We looked among 9 crystals that contain sulfur for one whose volume per atom came to 21.7 Å³, within 0.2 Å³, calculating one candidate after another with AM05 in SIESTA. The known mean atomic mass of the candidates is shown in the following table.

\begin{tabular}{lrr}
\hline
candidate & structure & mean atomic mass (u) \\
\hline
SnS & WC type & 75.38 \\
NaBiSeS & R3m & 85.75 \\
Cd5TeS4 & I-4m2 & 81.79 \\
ReTeS & F-43m & 115.29 \\
YAgTeS & Pmm2 & 89.11 \\
ZnCd3S4 & P-43m & 66.36 \\
MnZnS2 & Cm & 46.11 \\
NiS2 & Pa-3 & 40.94 \\
Zn2CdS3 & P3m1 & 56.56 \\
\hline
\end{tabular}

Previous calculations on crystals that contain sulfur had shown a tendency for the volume per atom to be larger when the mean atomic mass was higher. That tendency guided which candidate came next.

The search began with ZnCd3S4, which gave 23.7 Å³. The value was too high, pointing to a lower mean atomic mass. The next candidate, Zn2CdS3 with 56.56 u, gave 21.6 Å³. With that result, the search had found its crystal after two runs.